# Search among crystals that contain rubidium for a wanted band gap

Calculations with AM05 in SIESTA were run one candidate at a time to find which of 12 crystals that contain rubidium had a band gap of 3.125 eV, within 0.200 eV. Before the search began, we collected the volume per atom of each candidate from earlier calculations, as shown in the table.

```
candidate	structure	volume per atom (Å³)
Rb2GeS3	C2/m	31.777
RbLi4La	P6/mmm	35.333
Rb2PNO6	Pm	19.914
Rb2HgF4	I4/mmm	20.265
RbBF4	Cmcm	18.241
Rb2KNb3O9	P3m1	13.333
RbCaIBr2	Pmma	38.788
Rb2ScInSe4	I-42m	30.731
CsRbCd2Br6	Fm-3m	34.174
RbKCd2F6	Fm-3m	17.510
RbNaF2	P4/mmm	18.732
Rb2GaInSe4	I-42m	30.120
```

The choice of the next candidate followed earlier results for crystals that contain rubidium, in which a larger volume per atom was mostly accompanied by a smaller band gap.

The calculation for the first candidate, Rb2GeS3, gave 2.103 eV.

That was too low, so a crystal with a smaller volume per atom came next: Rb2GaInSe4, whose volume per atom was 30.120 Å³. It gave 1.951 eV.

Against expectation from the rule of thumb, the value for Rb2GaInSe4 moved away from the target, so other factors besides volume per atom played a part. The search was continued. Because the last result was too low, Rb2PNO6, with a smaller volume per atom of 19.914 Å³, was calculated next and gave 3.000 eV.

This was the crystal in question, found after three runs.